Goal: a density of states near the Fermi level of 0.38 states/eV per atom, with a tolerance of 0.01 states/eV per atom. Candidates: 8 crystals with the cubic perovskite structure. Method: PBE in SIESTA, one crystal per run.

The volume per atom of every candidate is known from earlier calculations and listed below.

```json
[
  {"candidate": "BaRuO3", "volume per atom (Å³)": 13.3},
  {"candidate": "BaNbO3", "volume per atom (Å³)": 14.0},
  {"candidate": "SrMoO3", "volume per atom (Å³)": 12.8},
  {"candidate": "KFeF3", "volume per atom (Å³)": 14.4},
  {"candidate": "CaPdH3", "volume per atom (Å³)": 10.3},
  {"candidate": "KTaSe3", "volume per atom (Å³)": 26.9},
  {"candidate": "BaMnO3", "volume per atom (Å³)": 12.4},
  {"candidate": "AgWO3", "volume per atom (Å³)": 12.2}
]
```

Earlier results for crystals with the cubic perovskite structure show that a larger volume per atom mostly goes with a higher density of states near the Fermi level. This guides the choice. AgWO3 comes first, with a density of states near the Fermi level of 0.23 states/eV per atom. The last result is below the target, so the search moves to a larger volume per atom. KFeF3, with 14.4 Å³, gives 0.86 states/eV per atom. Linear estimate from the last two results: a volume per atom near 12.7 Å³. Of the remaining candidates, SrMoO3, at 12.8 Å³, comes nearest. Result: 0.38 states/eV per atom. With this result, the crystal sought is identified.